The aim is to find, among 12 crystals of space group Cm that contain oxygen, one with an effective electron mass of 0.438 mₑ (tolerance 0.020 mₑ). Each candidate is calculated in turn with PBE in VASP 6.6.1. Earlier calculations give the band gap of each candidate:

| candidate | band gap (eV) |
|---|---|
| Na4SiGeSO5 | 2.80 |
| Mg2ZnCd3O6 | 0.72 |
| Sc2GeSnO7 | 3.38 |
| Zn2Al2GaInO8 | 1.76 |
| BaSr3I4O2 | 3.30 |
| Zn3Al2GaTl3O12 | 0.65 |
| HfIn2GeO7 | 2.38 |
| LuScTa2O8 | 3.63 |
| ScAl2GaO6 | 3.44 |
| Mg3In2SiO8 | 2.24 |
| ZrSi2SnSO7 | 1.67 |
| NaLi2C3N3O3 | 4.66 |

Among crystals of space group Cm that contain oxygen, a larger band gap has mostly gone with a larger effective electron mass in earlier results. The choice follows this. The search begins with Zn2Al2GaInO8, at 0.247 mₑ. Since the value is too low, we pick Na4SiGeSO5 with its larger band gap (2.80 eV) and obtain 0.446 mₑ. This lies close enough to the target of 0.438 mₑ, which makes this crystal the answer.